**Search over strain along [11-20] under uniaxial stress for a set minimum direct gap in Mg2GeSnO6 (R3)**

Calculations with PBE, run in VASP, are used to find the strain along [11-20] under uniaxial stress at which Mg2GeSnO6 (R3) has a minimum direct gap of 3.13 eV to within 0.01 eV. Calculations are restricted to -1, 0, +1 and +2 %, with no values in between.

A first run at 0 % yields 3.10 eV.

This lies below the target, and one point gives no direction. A second run at -1 % returns 3.12 eV. That meets the target of 3.13 eV within the tolerance, and the search stops after two runs.